**Finding the strain along [010] under uniaxial stress that gives SiGeN2O (Cm) a set band gap**

We sought the strain along [010] under uniaxial stress at which the band gap of SiGeN2O (Cm) reached 4.81 eV to within 0.02 eV, using HSE06@PBE calculations in GPAW 26.7.0. All structures had first been relaxed with PBE. Runs were possible only at -1.5, 0, +1.5 and +3 %.

We started at -1.5 %, which gave 5.01 eV.
With the first run at one end of the range and its value too high, the remaining settings all lay on one side. We ran +1.5 % next and obtained 4.82 eV.
It was within the tolerance, so the search stopped there.